The question is which of 10 crystals of 5 elements has an effective electron mass of 0.299 mₑ, within 0.030 mₑ. The effective electron mass is calculated for one candidate at a time with LDA in GPAW. Earlier calculations provide band gap for all candidates, as summarised below.

| candidate | structure | band gap (eV) |
|---|---|---|
| Al5GaAsPN4 | P3 | 0.635 |
| Zn8Cd2Te3Se4S3 | Pm | 0.577 |
| Cs2Cd2Sb2SeS5 | Cm | 1.085 |
| BaSrTaAlO6 | F-43m | 3.637 |
| LuTaSiGeO8 | I-4m2 | 3.451 |
| Ba4ZrHfSi4O16 | P4 | 4.319 |
| TaAlSiGeO8 | I-4m2 | 3.738 |
| BaSrZrTiO6 | F-43m | 2.409 |
| SrHfTiPbO6 | F-43m | 2.615 |
| CsZnBAs2O8 | P-1 | 3.629 |

Since earlier results for crystals of 5 elements show that a larger effective electron mass is mostly found together with a larger band gap, the candidates were chosen accordingly.

A first calculation for Al5GaAsPN4 yields 0.208 mₑ. As the result is below the target, Cs2Cd2Sb2SeS5 was chosen next for its larger band gap (1.085 eV). This gives 0.295 mₑ. With the target of 0.299 mₑ matched within tolerance, the search ends at this crystal after two runs.